# Finding the biaxial strain in the (10-10) plane at which WMoN2 (P3m1) attains a target mean nearest-neighbour distance

To find the biaxial strain in the (10-10) plane that gives WMoN2 (P3m1) a mean nearest-neighbour distance of 1.9979 Å within 0.0030 Å, I ran a series of PET-MAD-S 1.6 calculations with UPET 0.3.1. Only a fixed set of settings could be run, namely -2, -1, 0, +1 and +2 %.

My first calculation was made at 0 % and gave 1.9819 Å. It is known that stretching a crystal usually moves its atoms apart. Because the current value was too low, this pointed to +2 % as the next setting, and the run there gave 2.0158 Å. A straight line through the last two runs reaches the target at about +0.9 %. The nearest available setting is +1 %, and it gave 1.9974 Å. The result meets the target of 1.9979 Å within the tolerance, which ended the search after three runs.